## Finding the biaxial strain in the (0001) plane that gives La2CrNiO6 (R-3) a chosen mean nearest-neighbour distance

In this search, the setting that changes is the biaxial strain in the (0001) plane, and the goal is a mean nearest-neighbour distance of 2.035 Å for La2CrNiO6 (R-3), within 0.001 Å. All runs use PBEsol in Quantum ESPRESSO. It helps to keep in mind that the calculations cover just 0, +1, +2 and +3 %, and nothing beyond these settings.

At 0 %, the starting point, the result is 2.018 Å. The value so far is too low. Since stretching a crystal usually moves its atoms apart, the next setting to try is +1 %, on the side this points to. It gives 2.026 Å. Following a straight line through the latest two runs leads to roughly +2.1 %. At +2 %, the closest setting, the value is 2.035 Å. That result lies within the tolerance, and the search ends here, after three runs.